# Searching among crystals of space group I4/mmm for a given Young's modulus

The aim is to identify, among 14 crystals of space group I4/mmm, one with a Young's modulus of 367.4 GPa within 10.0 GPa, and to this end the candidates are calculated one at a time with PET-MAD-S 1.6 in UPET. Earlier calculations have already provided the mean nearest-neighbour distance for every candidate, and these values are collected below.

| candidate | mean nearest-neighbour distance (Å) |
|---|---|
| HfAuGe | 2.692 |
| Ti2MoCN2 | 2.122 |
| TaV6 | 2.621 |
| Zr3CN2 | 2.295 |
| NbV2Mo2C5 | 2.091 |
| HfTa2NbC4 | 2.247 |
| Zn3Br4F2 | 2.233 |
| Ti2VCN2 | 2.073 |
| KNaGa3 | 2.828 |
| Zn3AgPt4 | 2.703 |
| TaNb7 | 2.864 |
| Ta2W3CN4 | 2.147 |
| K3Na2Br5 | 3.118 |
| Mg5Te4S | 2.771 |

For crystals of space group I4/mmm, earlier results indicate that a larger mean nearest-neighbour distance mostly comes with a lower Young's modulus. This relation is used to direct the search.

The search opens with Zn3AgPt4, for which the Young's modulus comes to 173.6 GPa. The result lies below the target, so the next candidate should have a smaller mean nearest-neighbour distance. This is HfTa2NbC4, whose mean nearest-neighbour distance is 2.247 Å, and it yields 395.8 GPa. From a straight line through the last two results, the target should correspond to a mean nearest-neighbour distance of roughly 2.305 Å, and the nearest remaining candidate, Zr3CN2 with 2.295 Å, gives 364.1 GPa. This is accordingly the crystal that the search set out to find.